Calculations with LDA in CP2K, one candidate at a time, look for a formation energy of −2.623 eV/atom within 0.100 eV/atom among 11 crystals of space group R3. Known volumes per atom of the candidates, taken from earlier calculations, are listed below.

| candidate | volume per atom (Å³) |
|---|---|
| ZrMn2SnO6 | 11.40 |
| ScAlGa2O6 | 9.68 |
| Ag2BiAsO6 | 12.79 |
| ScAl2GaO6 | 9.33 |
| AlGa2InSe6 | 21.67 |
| Ag2BiSbO6 | 13.56 |
| Si13C | 17.80 |
| Ge7C | 17.60 |
| Ag2BiPO6 | 12.14 |
| Na2TiMoO6 | 10.85 |
| Mg2SiGeSe6 | 21.35 |

Previous results for crystals of space group R3 mostly pair a larger volume per atom with a higher formation energy, and candidates are chosen accordingly.

The first candidate, Mg2SiGeSe6, gives −0.535 eV/atom.

The result is too high, which points to a smaller volume per atom. The next candidate is therefore Ag2BiAsO6, with a volume per atom of 12.79 Å³, and it gives −0.795 eV/atom.

Above the target, so a smaller volume per atom is tried next. ScAl2GaO6, at 9.33 Å³, gives −3.175 eV/atom.

Linear estimate for volume per atom: about 10.13 Å³. Next ScAlGa2O6, the nearest remaining at 9.68 Å³: −2.860 eV/atom.

Since the target is undershot, the next candidate is Na2TiMoO6, whose volume per atom is larger at 10.85 Å³, and it returns −2.590 eV/atom.

Close enough to −2.623 eV/atom, so this is the crystal sought.